A search is made among 9 crystals of space group P4/mmm that contain selenium for a density of states near the Fermi level of 0.36 states/eV per atom, within 0.01 states/eV per atom. One candidate at a time is calculated, with r2SCAN in VASP 6.6.1.

Values of mean nearest-neighbour distance from earlier calculations are given for each candidate in the table below.

```
candidate,mean nearest-neighbour distance (Å)
AlPbAsSe,2.858
RbSr3AsSe2,3.101
Mg3Ag2P2Se,2.700
Cd4Te3Se,2.918
ZnHgSeS,2.712
AgSbSe2,2.820
NaSc2AgTe2Se2,2.857
CdPbSeS,2.899
ZnSnTeSe,2.894
```

The choice was guided by earlier results for crystals of space group P4/mmm that contain selenium: where the mean nearest-neighbour distance is larger, the density of states near the Fermi level is mostly lower.

The first candidate is AgSbSe2, with a density of states near the Fermi level of 0.27 states/eV per atom.

To bring the result up, Mg3Ag2P2Se is calculated next, with a smaller mean nearest-neighbour distance of 2.700 Å. It gives 0.37 states/eV per atom.

The search is complete after two runs: Mg3Ag2P2Se gives 0.37 states/eV per atom.